The aim is to find the pressure for which Sb (R-3m) has a lattice parameter c of 10.65 Å, to within 0.05 Å. Calculations with PBE, carried out in SIESTA, serve this purpose. For this purpose, computations are limited to the values 0, 2, 4, 6 and 8 GPa.

The search begins at 0 GPa, where the result is 11.61 Å. The result so far is too high. The relation that pressure usually shortens the lattice parameters determines the side on which the search continues, and the calculation at 2 GPa yields 11.21 Å. A linear estimate based on the last two results places the target near 4.8 GPa. The run is therefore made at 4 GPa, the closest available setting, and yields 10.95 Å. According to a linear estimate from the last two runs, the target lies at about 6.3 GPa. The calculation is carried out at 6 GPa, the nearest available setting, and produces 10.77 Å. Drawing a straight line through the two most recent runs gives an estimate of about 7.3 GPa. Of the available settings, 8 GPa lies nearest, and the run there gives 10.64 Å. With this result the target of 10.65 Å is met within the tolerance, and the search is complete.